**Matching a wanted electron affinity within a set of films with (11-20) faces**

The question was which of 12 films with (11-20) faces had an electron affinity of 1.5 eV, within 0.1 eV. The electron affinity was calculated with PBEsol in SIESTA 5.4.2, one candidate at a time. The atomic positions and cells had been relaxed with r2SCAN before the present calculations were made.

Earlier calculations had already given the band gap for every candidate. These values are collected below.

| candidate | crystal structure | film | band gap (eV) |
|---|---|---|---|
| LaLuO3(11-20) | P3m1 | 5.6 Å | 2.940 |
| InAlN2(11-20) | R3m | 5.0 Å | 0.480 |
| NaBiO3(11-20) | R-3 | 5.6 Å | 0.938 |
| ScGaN2(11-20) | P3m1 | 6.7 Å | 2.067 |
| Zn4HgTe5(11-20) | R3m | 8.7 Å | 1.653 |
| Al4Sb3As(11-20) | R3m | 4.3 Å | 1.635 |
| Ga3AlAs4(11-20) | P3m1 | 6.0 Å | 0.946 |
| Si3C(11-20) | P3m1 | 8.4 Å | 0.207 |
| Al2CO(11-20) | P-6m2 | 3.5 Å | 2.350 |
| Sn3TeSeS(11-20) | P3m1 | 6.4 Å | 0.573 |
| GaIn4As5(11-20) | R3m | 6.4 Å | 0.497 |
| CsLuS2(11-20) | R-3m | 7.9 Å | 2.412 |

Earlier results for films with (11-20) faces had shown that those with a larger band gap mostly had a smaller electron affinity, and this guided the choice.

Starting with Si3C(11-20), the calculation gave 4.4 eV.

Since the result was too high, the search moved to ScGaN2(11-20), a crystal with a larger band gap of 2.067 eV. Its value was 2.2 eV.

A linear estimate from the last two results placed the target near a band gap of 2.659 eV. The closest remaining candidate was CsLuS2(11-20), with 2.412 eV, which gave 1.5 eV.

It was thus the crystal that had been looked for, with a result matching the target of 1.5 eV.